Our question: at what strain along [0001] under uniaxial stress does the volume per atom of ZnHg6Te6Se (R3m) reach 32.016 Å³, within 0.020 Å³? We answer it with Stillinger-Weber calculations in LAMMPS. Runs are possible at -1, 0, +1 and +2 %, and at no other setting.

Our starting point is +2 %. There the value is 32.141 Å³. Physics tells us that stretching a crystal usually gives it more volume. The value is too high, so we step to 0 %. The result is 31.899 Å³. Draw a straight line through the last two runs. It reaches the target at about +1.0 %. The nearest available setting is +1 %. It gives 32.019 Å³. This is close enough to the target of 32.016 Å³. We stop here.